The question was which of 9 crystals of space group Cc had a band gap of 0.512 eV, within 0.100 eV. I calculated the band gap for one candidate at a time with optB88-vdW in SIESTA. The crystal structures had been relaxed with PBE before these calculations. Here is the mean atomic mass for each candidate, which was known beforehand.

| candidate | mean atomic mass (u) |
|---|---|
| Al2Se3 | 58 |
| Al2GaP3 | 36 |
| SiGeN2O | 29 |
| In2Se3 | 93 |
| ZrSiN2O | 33 |
| Ga2Se3 | 75 |
| HfSiN2O | 50 |
| TiSiN2O | 24 |
| GeSeS | 61 |

For crystals of space group Cc, a higher mean atomic mass had mostly gone with a smaller band gap in earlier results. I chose candidates with that in mind.

I started with GeSeS, which gave 1.716 eV.

Too high, so I moved to a higher mean atomic mass and tried In2Se3, whose mean atomic mass is 93 u. The result was 0.538 eV.

The result was within the tolerance, so the search among the crystals ended here after two runs.